For GaSb (zinc blende), the thickness of a film with (110) faces is sought at which the surface energy equals 0.555 J/m² to within 0.003 J/m². The runs use PBEsol in VASP. Calculations can be done at 4.3, 8.6, 13 and 17.3 Å and at no other setting.

A first calculation at 17.3 Å yields 0.565 J/m².

A value that is too high at the outermost setting leaves a single direction open. The search therefore continues with 13 Å and obtains 0.564 J/m².

Moving in the same direction, since the last step did not go far enough, the next run at 8.6 Å yields 0.557 J/m².

This agrees with 0.555 J/m² to within the tolerance, and the search is complete.